Search over pressure for a target mean nearest-neighbour distance of Ti4Co7Si3Ge3 (R3m)

The aim was to find the pressure at which the mean nearest-neighbour distance of Ti4Co7Si3Ge3 (R3m) reached 2.368 Å, within 0.001 Å. Each run was a PBEsol calculation in VASP. The settings open to the runs were limited to 0, 2, 4 and 8 GPa.

At 0 GPa, the first result was 2.374 Å. At this point the result was too high. It is known that pressure usually brings the atoms closer together, so the search moved to 2 GPa. This gave 2.368 Å. That value was close enough to 2.368 Å, and the search stopped there, having taken two runs.